## A hunt through point defects in crystals that contain gallium for a given maximum gap near the Fermi level

Among 11 point defects in crystals that contain gallium, we search for one with a maximum gap near the Fermi level of 0.98 eV, within 0.10 eV, calculating each candidate in turn with r2SCAN+rVV10 in the unnamed plane-wave code. Earlier work has calculated the distance to the site's neighbours for all candidates. The table lists them.

```
candidate  crystal structure                      defect  mean distance to neighbours (Å)
Ga2TeS2               I4_1md  Se-doped, cell of 30 atoms                             2.37
Ga2InP3                I-4m2  Pb-doped, cell of 30 atoms                             2.67
NbGaO4                  C2/m                    16.7% Zn                             2.04
ZnAlGaO4                Imma  Au-doped, cell of 28 atoms                             2.12
GaS                 P6_3/mmc  Al-doped, cell of 32 atoms                             2.34
Ga3InAs4                Amm2  Hg-doped, cell of 32 atoms                             2.57
GaCuHg2S4                I-4  Al-doped, cell of 32 atoms                             2.31
GaAlSb2                I-42d  As-doped, cell of 32 atoms                             2.51
AlGaIn2N4                 Cm                    16.7% Si                             1.79
Ca2Ga2O5                Ima2  Al-doped, cell of 36 atoms                             1.93
Ga3InO6                   Cm                    16.7% Si                             1.66
```

Among point defects in crystals that contain gallium, a larger distance to the site's neighbours mostly goes with a smaller maximum gap near the Fermi level, according to earlier results. The search uses this to pick its next candidate.

The first candidate is Al-doped Ca2Ga2O5, and its maximum gap near the Fermi level comes out at 3.22 eV. That is too high, so we pick a crystal with a larger distance to the site's neighbours: Hg-doped Ga3InAs4, with 2.57 Å. It gives 0.23 eV. A straight line through the last two results puts the target at a distance to the site's neighbours of about 2.41 Å. Of the remaining candidates, Se-doped Ga2TeS2 comes nearest with 2.37 Å, and it gives 2.40 eV. The last two results, joined by a straight line, suggest a distance to the site's neighbours of about 2.50 Å. Among those left, As-doped GaAlSb2 (2.51 Å) fits best. Its result is 0.94 eV. With that, the search finds its crystal and ends.